The volume per atom of NbTe4 (P4/mcc) as a function of strain along [001] under uniaxial stress

Problem: determine the strain along [001] under uniaxial stress that gives NbTe4 (P4/mcc) a volume per atom of 30.259 Å³ ± 0.020 Å³. Method: r2SCAN, as run in GPAW. The admissible settings are 0, +0.75, +1.5 and +2.25 %, and no values between them are computed.

The first run, at 0 %, gives 29.965 Å³. The current value is too low, and stretching a crystal usually gives it more volume. Accordingly, +0.75 % is chosen next. It gives 30.119 Å³. A straight line through the last two points puts the target near +1.43 %. We run at +1.5 %, the nearest available setting, and obtain 30.250 Å³. This is within the tolerance, so the search ends.

The table that follows summarizes every run above, ordered as performed.

```json
[
  {"strain (%)": 0, "volume per atom (Å³)": 29.965},
  {"strain (%)": 0.75, "volume per atom (Å³)": 30.119},
  {"strain (%)": 1.5, "volume per atom (Å³)": 30.250}
]
```